Locating the share of P replaced by Bi that yields a desired distance to the site's neighbours for Al2GaInP4 (P-4m2)

The aim is a distance to the site's neighbours of 2.613 Å (tolerance 0.002 Å) for Al2GaInP4 (P-4m2), to be reached by varying the share of P replaced by Bi. Calculations use PET-OMAD-S+D3(BJ) in UPET 0.3.1. No setting other than 0, 6.25, 12.5 and 25 % can be sampled.

The first run, at 25 %, gives 2.658 Å.
The opening run at the edge of the range produced a value that is too high. With one side excluded, the search continues at 6.25 %, which yields 2.609 Å.
As the target falls between the values at 6.25 % and 25 %, we try 12.5 %, which gives 2.613 Å.
This lies within the tolerance, and the search ends after three runs.